For Pd (fcc), we seek the share of Pd replaced by Ru at which the entropy at 298 K equals 31.89 J/(K·mol of atoms) within 0.20 J/(K·mol of atoms), using PBEsol calculations in VASP 6.6.1. For reference, the available settings are 0, 25, 50, 75 and 100 %, and no others.

A first run is made at 0 %. The result is 35.89 J/(K·mol of atoms).

A value above the target at the outermost setting leaves settings on one side only. The next, 50 %, yields 33.87 J/(K·mol of atoms).

A straight line through the last two runs reaches the target at about 99 %. The nearest available setting is 100 %, which gives 31.11 J/(K·mol of atoms).

A linear estimate from the last two runs puts the target near 86 %. The closest setting that can be used is 75 %, and it gives 31.94 J/(K·mol of atoms).

The value is now close enough to 31.89 J/(K·mol of atoms), and the search ends after four runs.

Below, the runs described in this text are set out in the order they were done.

```
share replaced (%)  entropy at 298 K (J/(K·mol of atoms))
0                                                   35.89
50                                                  33.87
100                                                 31.11
75                                                  31.94
```